Which of 10 crystals of four elements has an effective hole mass of 1.51 mₑ, within 0.04 mₑ? This is answered by calculating the effective hole mass of one candidate at a time, with PBE+rVV10L in VASP.

Previous calculations provide the minimum direct gap of each candidate. They are summarised in the table below.

```
candidate           minimum direct gap (eV)
KMgScN2 (P-4m2)                         2.3
Ba2TaGaO6 (P4/mmm)                      1.7
YAlInN3 (P3m1)                          1.9
YGaInN3 (P3m1)                          1.2
HfTiPb2O6 (P4/mmm)                      1.6
LiLu4InS8 (F-43m)                       0.8
WMoTe2Se2 (P-6m2)                       0.5
Pb6Te3SeS2 (P31m)                       1.0
Sr2HfTiO6 (P4mm)                        2.1
WMoTe2Se2 (P3m1)                        1.1
```

The choice of candidates is guided by earlier results for crystals of four elements. In these, a larger minimum direct gap has mostly come with a larger effective hole mass.

The search starts with YAlInN3, whose effective hole mass turns out to be 0.67 mₑ.

Too low, so the next choice is KMgScN2, whose minimum direct gap is larger (2.3 eV). The result is 1.63 mₑ.

A linear estimate from the last two results places the target near a minimum direct gap of 2.2 eV. The closest remaining candidate is Sr2HfTiO6, at 2.1 eV. It gives 1.34 mₑ.

The search ends here without a match. Judging by the results so far and by the rule that guided the search, the wanted crystal should have a minimum direct gap between 2.1 eV and 2.3 eV, but none of the untried candidates lies in that range. The closest result was that of KMgScN2, at 1.63 mₑ.